Finding the biaxial strain in the (001) plane at which Al2GaAs2P (I-4m2) reaches the wanted mean nearest-neighbour distance

To see where the mean nearest-neighbour distance of Al2GaAs2P (I-4m2) comes to 2.4323 Å within 0.0010 Å, I varied the biaxial strain in the (001) plane and calculated each case with PET-OMAD-S in UPET 0.3.1. The settings available to me are 0, +1, +2 and +3 %, and nothing in between.

Starting at +3 %, I got a value of 2.4407 Å.

The last result was too high, and since stretching a crystal usually moves its atoms apart, +1 % was the sensible next setting. That run gave 2.4248 Å.

A straight line through the last two runs reaches the target at about +1.9 %. The nearest setting I could use was +2 %, and it gave 2.4328 Å.

That falls within the tolerance, so I did not need further runs. It took three runs in all.